### Finding the share of Ta replaced by V that gives Ta2O5 (Pmmn) the wanted maximum gap near the Fermi level

At which share of Ta replaced by V does the maximum gap near the Fermi level of Ta2O5 (Pmmn) reach 2.83 eV, within 0.05 eV? We answer this with calculations using r2SCAN in the unnamed code. One practical point before we go on: calculations can be done only at 0, 6.25, 12.5 and 25 %.

Our first run is at 6.25 %. It gives 1.97 eV. Since the value is too low and we do not yet know which way to go, we add a run at 0 %, which gives 2.86 eV. This falls within the tolerance, so the search is finished.